This section asks which shear strain between [001] and [110] gives BaTiO3 (cubic perovskite) a mean nearest-neighbour distance of 2.1603 Å, within 0.0007 Å. Each run is an MS2 calculation in VASP 6.6.1. Runs are only possible at the following settings: 0, +1.8, +3.6 and +5.4 %.

The first run, at 0 %, gives 2.1622 Å. Next came +1.8 %, which gave 2.1587 Å. It was chosen because the first run, made at the outermost setting, had produced a value that was too high, leaving only the settings on one side. This search finds no suitable setting. The closest result is 2.1587 Å, from +1.8 %, and it belongs to the neighbouring pair 0 % and +1.8 %, whose results lie on either side of the target of 2.1603 Å without either being within the tolerance. A straight line between them reaches the target at roughly +1.0 %.